Locating a desired value of effective hole mass among crystals that contain tin

The question is which of 11 crystals that contain tin has an effective hole mass of 2.2 mₑ, within 0.1 mₑ. The effective hole mass is calculated with PBE in GPAW, one candidate at a time.

For each candidate, the band gap had already been calculated. These values are as follows.

```
candidate,structure,band gap (eV)
HfSnO4,P2/c,3.24
ZrTiSiSnO8,P-1,1.68
TiGe2SnO6,R3m,1.45
Si5SnC6,P31m,2.46
TiSn2N4,I-42d,1.29
Si4GeSn,Imm2,0.33
Ti2SnPb3O9,P-3m1,2.28
HfSi4Ge2SnO16,C2,3.75
SiGe2SnO8,C2/c,1.47
Cs2MnSnTe4,Fddd,0.57
MgSn2PbO6,R3,1.80
```

Earlier results for crystals that contain tin show that those with a larger band gap mostly have a larger effective hole mass, and this trend guided the choice. A calculation for Cs2MnSnTe4, the first candidate, yields 0.4 mₑ. As the value is below the target, Ti2SnPb3O9 is chosen next for its larger band gap of 2.28 eV, and it gives 0.6 mₑ. This is too low, so a crystal with a larger band gap is taken next: HfSi4Ge2SnO16, with a band gap of 3.75 eV. It gives 3.7 mₑ. From the last two results, a linear estimate points to a band gap of about 3.04 eV. Among the crystals not yet calculated, HfSnO4 lies nearest, at 3.24 eV, and gives 2.1 mₑ. Its result meets the target of 2.2 mₑ within the tolerance, which identifies it as the crystal sought.